Volume per atom of CsBr (CsCl type) as a function of share of Br replaced by I, and where it meets the target

The task was to find, by calculation with MS2 in GPAW, the share of Br replaced by I at which CsBr (CsCl type) has a volume per atom of 47.3 Å³ within 0.4 Å³. I should say that runs are possible at 0, 25, 50, 75 and 100 % and at nothing in between.

The first run was at 50 %, with a result of 45.3 Å³. That is too low, and from one run alone it isn't clear which way to go, so the second run was at 25 %. It gave 43.0 Å³. Going by a straight line through the last two points, the target should be reached near 72 %. The nearest available setting, 75 %, gave 47.5 Å³. That meets the target within the tolerance, so there was no need to go further. In all, the search used three runs.

For reference, this is the full list of runs, in the same order as they were carried out.

```json
[
  {"share replaced (%)": 50, "volume per atom (Å³)": 45.3},
  {"share replaced (%)": 25, "volume per atom (Å³)": 43.0},
  {"share replaced (%)": 75, "volume per atom (Å³)": 47.5}
]
```